### Dependence of the lattice parameter a of LiVMnO4 (Cmcm) on share of O replaced by N

The aim is to find the share of O replaced by N at which LiVMnO4 (Cmcm) has a lattice parameter a of 5.685 Å within 0.003 Å, using PBEsol calculations in the unnamed code. Runs are available only at 0, 4.17, 6.25 and 12.5 %.

A first calculation at 0 % yields 5.711 Å. A run at one limit of the range gave a value that is too high. The search can only move inward from there. Next comes 6.25 %, with a result of 5.685 Å. The value falls inside the tolerance, and the search ends here.